Which biaxial strain in the plane normal to [110] yields a minimum direct gap of 1.85 eV (within 0.03 eV) for GaP (zinc blende)? We answer with r2SCAN calculations in the unnamed code. Runs are possible at 0, +0.82, +1.56 and +2.36 %, and at no other setting.

We start at +1.56 % and obtain 2.02 eV. This exceeds the target, and one point cannot tell the direction. A second run at +2.36 % gives 1.83 eV. This matches the target 1.85 eV within the tolerance, so no further run is needed. The search uses two runs. Interpolation between the runs puts exactly 1.85 eV at about +2.276 %.